Among 8 crystals of space group P6_3/mmc, one with a minimum direct gap of 0.848 eV ± 0.100 eV is sought. Each candidate is calculated in turn, using PBEsol in the unnamed code. For each candidate, the formation energy is already available from earlier calculations. Values are listed below.

```
candidate  formation energy (eV/atom)
ScGa3C3                         0.048
LuIn3C3                         0.491
CaF2                           −3.762
Na2CO3                         −1.765
LaN                            −1.313
YN                             −1.723
YIn3C3                          0.466
ScIn3C3                         0.525
```

The choice relies on earlier results for crystals of space group P6_3/mmc: where the formation energy is higher, the minimum direct gap is mostly smaller.

Starting with LaN, the calculation gives 0.203 eV.

That is too low. Next comes a crystal with a lower formation energy: Na2CO3, at −1.765 eV/atom. It gives 3.205 eV.

From a straight line through the last two points, the target corresponds to a formation energy of about −1.410 eV/atom. YN, at −1.723 eV/atom, comes nearest among those left and yields 0.861 eV.

This crystal matches the target of 0.848 eV. The search ends after three runs.